Among 15 crystals of four elements, one with a minimum direct gap of 2.26 eV, within 0.10 eV, was sought. Each candidate was calculated in turn with r2SCAN in VASP.

Before the search, the mean nearest-neighbour distance of each candidate was already known from earlier calculations:

```
candidate   structure  mean nearest-neighbour distance (Å)
YScAlN3          C2/m                                2.095
CaMgSi2O6        C2/c                                1.731
SrHfGa2O6         R32                                2.005
BaSrTi2O6        P4mm                                2.091
BaScGeF        P4/nmm                                2.703
Y4HfGe3O14       R-3m                                1.988
AlIn2As2P       I-4m2                                2.516
Y2ScAlO6       P4/mmm                                2.032
Sc3In3WO12         R3                                2.010
ZnCdW2O8           P2                                1.893
ScCdS2Cl         P2/m                                2.563
CsLaNb2O7      P4/mmm                                2.113
La2MgTiO6         R-3                                2.056
HgPb5Se2S4      P-6m2                                2.843
ScPb2BiO6        Pmm2                                2.124
```

For crystals of four elements, earlier results indicated that the minimum direct gap is mostly smaller where the mean nearest-neighbour distance is larger. This was used to pick candidates. The search started from Y2ScAlO6, which gave 2.91 eV. This was too high, so a crystal with a larger mean nearest-neighbour distance came next: ScPb2BiO6, with a mean nearest-neighbour distance of 2.124 Å. It gave 0.22 eV. A linear estimate from the last two results placed the target near a mean nearest-neighbour distance of 2.054 Å. The closest remaining candidate was La2MgTiO6, at 2.056 Å, which gave 3.78 eV. A straight line through the last two results put the target at a mean nearest-neighbour distance of about 2.085 Å. Of the crystals left, BaSrTi2O6 came nearest (2.091 Å), and it gave 2.62 eV. Being too high, this pointed to a crystal with a larger mean nearest-neighbour distance. The choice was CsLaNb2O7, with 2.113 Å, and it gave 2.32 eV. This crystal met the target of 2.26 eV and was therefore the one sought.